Searching crystals that contain gallium for a wanted band gap

Goal: a band gap of 4.5 eV, within 0.1 eV. Candidates: 9 crystals that contain gallium. Method: DD-r2SCANH in VASP, one candidate per run. The structures used here come from an earlier relaxation with r2SCAN. For every candidate, we already know the mean atomic mass:

```
candidate	structure	mean atomic mass (u)
Sc2GaIn2N5	R3m	45.9
Al2GaN3	P4/nmm	27.6
Ga2O3	C2/m	37.5
Ga2O3	R-3c	37.5
Ga2Se3	I4_1md	75.3
GaN	wurtzite	41.9
Ga2S3	I4_1md	47.1
GaAuS2	R-3m	82.7
AlGa3O6	R3	33.2
```

For crystals that contain gallium, a higher mean atomic mass mostly means a smaller band gap. We use this to choose the next candidate.

The search begins with Ga2Se3, which gives 3.3 eV. Below the target. Next candidate: Ga2S3, with a lower mean atomic mass of 47.1 u. Result: 4.5 eV. That matches the target. The search stops here.